## Finding the biaxial strain in the (001) plane that gives AlP (zinc blende) a target mean nearest-neighbour distance

At which biaxial strain in the (001) plane does the mean nearest-neighbour distance of AlP (zinc blende) reach 2.349 Å, within 0.001 Å? We answer this with PBE+D3(BJ) calculations in CP2K 2026.2. We can only run the calculation at the following settings: -1.6, -0.8, 0, +0.8 and +1.6 %.

At 0 %, the starting point, the result is 2.361 Å.

So far the result is too high. We know that stretching a crystal usually moves its atoms apart, and this tells us which side to move to. The next setting is -0.8 %, and it gives 2.355 Å.

Fitting a straight line through the last two results gives about -1.60 %. The next run is at -1.6 %, as close as we can get, and it gives 2.349 Å.

With this, we are within the tolerance of the target, and no further runs are needed.